**Finding the right work function among films that contain cobalt**

To find which of 13 films that contain cobalt reached a work function of 4.35 eV, within 0.03 eV, candidates were calculated singly with PBE in SIESTA 5.4.2.

Below are the candidates together with their mean nearest-neighbour distance, as found in earlier calculations.

| candidate | crystal structure | film | mean nearest-neighbour distance (Å) |
|---|---|---|---|
| AlCoIrGe(110) | – | 8 Å, Ge at the surface | 2.5147 |
| FeCo(110) | – | 10 Å, Fe at the surface | 2.4248 |
| CrCo(110) | – | 9 Å, Cr at the surface | 2.4195 |
| AlGaCo2(110) | – | 8 Å, Ga at the surface | 2.4413 |
| Al2CoIr(110) | – | 8 Å, Al at the surface | 2.5009 |
| CoCu2(001) | I4/mmm | 11.0 Å | 2.4939 |
| HfCoNiSi2(100) | I-4m2 | 3.7 Å | 2.2761 |
| AlCoPtIr(110) | – | 8 Å, Pt at the surface | 2.5135 |
| ZrCo2Si2(100) | I4/mmm | 3.7 Å | 2.3341 |
| LaCo2B2(100) | I4/mmm | 3.6 Å | 2.0902 |
| NbCoPb(110) | half-Heusler | 10.6 Å | 2.5322 |
| CoNiSiGe(001) | P2_1 | 9.2 Å | 2.3466 |
| CoNi3PdPt(100) | – | 13 Å, Pd at the surface | 2.5147 |

Among films that contain cobalt, a larger mean nearest-neighbour distance had mostly gone together with a larger work function in earlier results. The search made use of this.

The calculation for CoCu2(001), the first candidate, gave 4.47 eV. That was too high, so the next candidate had a smaller mean nearest-neighbour distance: AlGaCo2(110), with 2.4413 Å. It gave 4.64 eV. With AlGaCo2(110), the result drifted away from the target, showing that the mean nearest-neighbour distance was not the whole story. The search carried on. Since the value was above the target, CoNiSiGe(001) was tried next, with a smaller mean nearest-neighbour distance of 2.3466 Å. The result was 4.31 eV. That was too low, so the next candidate had a larger mean nearest-neighbour distance: CrCo(110), with 2.4195 Å. It gave 4.36 eV. That was close enough to 4.35 eV, so this crystal was the one the search had been looking for. It took four runs.